The question was at which pressure the band gap of Cd4SeS3 (P3m1) would come to 0.875 eV, with a tolerance of 0.010 eV. Calculations with PBE in the unnamed code were used to answer it. Only the settings 0, 2, 4 and 8 GPa were accessible to the calculations.

Starting at 8 GPa, the calculation returned 0.984 eV.

The first result, obtained at the end of the available range, was too high. Only one direction was left to search, and 2 GPa was tried next. It gave 0.819 eV.

A straight line through the last two runs reached the target at about 4.0 GPa. The nearest available setting was 4 GPa, which gave 0.882 eV.

That result was close enough to 0.875 eV, so the search stopped after three runs.